**Density across crystals of space group P-3m1: a screening study**

Among 11 crystals of space group P-3m1, the search is for one with a density of 7.147 g/cm³ within 0.300 g/cm³, using PBE calculations in VASP, one candidate at a time. The following table gives the mean atomic mass of each candidate, which is already known.

```
candidate  mean atomic mass (u)
Ti2H3                     19.75
Al2GaP3                   36.10
Zn2Pb                    112.65
B3F2                      14.09
Zr2ZnN2                   55.17
Ni3F2                     42.82
Ga2Te2S                   85.34
SiC4                      15.23
NiPt5                    172.35
Zr2NbTe4                 112.25
CdSnO2                    65.78
```

The choice draws on earlier results for crystals of space group P-3m1: those with a higher mean atomic mass mostly show a higher density.

The search opens with Ni3F2, which gives 6.035 g/cm³. Too low. Next comes Zr2ZnN2, whose mean atomic mass is higher, at 55.17 u, and its result is 5.525 g/cm³. With Zr2ZnN2, the result moves away from the target, so the mean atomic mass cannot be all that matters. The search proceeds. With the result too low, CdSnO2 is chosen for its higher mean atomic mass of 65.78 u. It yields 7.224 g/cm³. Here the search stops, since this crystal meets the target within the tolerance.